## Selection of crystals that contain sulfur by minimum direct gap

The target is a minimum direct gap of 1.888 eV, with a tolerance of 0.100 eV. The candidates are 11 crystals that contain sulfur. The minimum direct gap comes from GLLB-SC calculations in GPAW 26.7.0, one crystal at a time. Structures were relaxed beforehand with HSE06. Known values of mean atomic mass for the candidates:

| candidate | structure | mean atomic mass (u) |
|---|---|---|
| MgCdS2 | P3m1 | 50 |
| Au2S | Pn-3m | 142 |
| AgGaS2 | I-42d | 60 |
| CdPb2SeS2 | P-3m1 | 112 |
| ScCuS2 | R-3m | 43 |
| Pt8SeS7 | P1 | 117 |
| Cu2ZnSnS4 | I-4 | 55 |
| CdZnS2 | I-42d | 60 |
| HgPb2SeS2 | P-3m1 | 126 |
| Mg2SeS | P-4m2 | 40 |
| SnS | Pnma | 75 |

The choice is guided by earlier results for crystals that contain sulfur. In these, a higher mean atomic mass mostly comes with a smaller minimum direct gap. Starting with CdPb2SeS2 gives 1.474 eV. Too low. SnS is chosen next for its lower mean atomic mass of 75 u. The result is 1.875 eV. This crystal is the match. The search took two runs.